At which strain along [100] under uniaxial stress does the transverse strain of ScTaO4 (I-4m2) reach -0.732 %, within 0.080 %? I answer this question with calculations using AM05 in SIESTA. Calculations are available only at the following settings: -3, -1.5, +1.5 and +3 %.

A first calculation at +1.5 % yields -0.465 %. It is known that a crystal that is stretched in one direction usually shrinks across it. With the current value too high, this points me towards +3 %, where the result is -0.879 %. Since the results for +1.5 % and +3 % enclose the target of -0.732 % and no setting lies between these two, the search cannot go further, although neither result is within the tolerance. A linear estimate puts the target at about +2.5 %. The best available setting is +3 %, with -0.879 %.